Screening of crystals of two elements for a specified Young's modulus

To determine which of 10 crystals of two elements has a Young's modulus of 46.1 GPa (tolerance 10.0 GPa), successive r2SCAN+rVV10 calculations were performed in the unnamed code, one candidate at a time.

Earlier calculations provide the volume per atom of each candidate. These are collected in the following table.

| candidate | structure | volume per atom (Å³) |
|---|---|---|
| Al2S3 | R-3c | 17.13 |
| PbI2 | P3m1 | 42.40 |
| AlRh | CsCl type | 13.11 |
| SiGe | wurtzite | 21.14 |
| VTe2 | Pa-3 | 25.66 |
| ZrC | NiAs type | 12.97 |
| MnAl | P4/mmm | 13.28 |
| WTe2 | P6_3/mmc | 25.69 |
| CdI2 | P6_3mc | 35.90 |
| VTe2 | P6_3/mmc | 26.18 |

Among crystals of two elements, earlier results show that a larger volume per atom generally goes with a lower Young's modulus. This trend guided the choice of candidates.

For the first candidate, VTe2 (Pa-3), the calculation gave 107.7 GPa.

To lower the value, a candidate with a larger volume per atom was selected. VTe2 (P6_3/mmc), with 26.18 Å³, gave 47.5 GPa.

As the value lies within the tolerance, this is the crystal sought, found after two runs.